We look for the pressure at which HfRhGe (P-62m) has a density of 12.25 g/cm³. A deviation of up to 0.02 g/cm³ is accepted. The calculations use PBEsol in VASP. Runs can be carried out at 0, 2, 4, 6 and 8 GPa and at no other settings.

We begin with a run at 8 GPa. This gives 12.72 g/cm³. The last value was too high. It is known that pressure raises the density. We therefore try 4 GPa. With this setting the result is 12.49 g/cm³. The last two runs define a straight line. That line meets the target at about -0.2 GPa. The next run is at the nearest available setting, 0 GPa, and gives 12.25 g/cm³. This value is close enough to 12.25 g/cm³. The search ends after three runs.

The table below gives each run in turn. The sequence matches the order of the work.

```
pressure (GPa),density (g/cm³)
8,12.72
4,12.49
0,12.25
```